Matching a required minimum direct gap within a set of crystals of space group I-42m

Which of 16 crystals of space group I-42m reaches a minimum direct gap of 1.95 eV, within 0.10 eV, is settled by calculation. With PBEsol in VASP, the candidates are treated one at a time.

For each candidate, the formation energy is already known from previous calculations, and the table below gathers them.

| candidate | formation energy (eV/atom) |
|---|---|
| Rb2HgSnTe4 | -0.552 |
| LiHf2BiO6 | -2.708 |
| NaLaPb2O6 | -1.642 |
| MgZn3Te4 | -0.494 |
| NaScHf2O6 | -3.222 |
| SrSn2PbO6 | -1.919 |
| Hf3TiS8 | -1.308 |
| MgZn3O4 | -1.789 |
| BaSc2ZrO6 | -3.284 |
| KHf2SbO6 | -2.693 |
| GaInCu2S4 | -0.562 |
| K2CaSiO4 | -2.394 |
| Zr3HfS8 | -1.398 |
| KLaZr2O6 | -3.293 |
| Zr2HfSiO8 | -3.403 |
| Be2GaCuS4 | -0.834 |

For crystals of space group I-42m, previous results indicate that the formation energy and the minimum direct gap tend to move in opposite directions, those with a higher formation energy mostly having a smaller minimum direct gap. We use this to pick candidates.

First we calculate Hf3TiS8, which gives 0.62 eV.

The result lies below the target. We therefore turn to a crystal with a lower formation energy, namely K2CaSiO4 (-2.394 eV/atom), and obtain 3.82 eV.

Joining the last two results by a straight line, we expect the target at a formation energy of about -1.759 eV/atom. Among those left, MgZn3O4 (-1.789 eV/atom) is nearest and gives 1.26 eV.

A straight line through the last two results puts the target at a formation energy of about -1.952 eV/atom. Of the remaining candidates, SrSn2PbO6 comes nearest, at -1.919 eV/atom, and it gives 2.00 eV.

Since the result is within the tolerance, the search has found its crystal.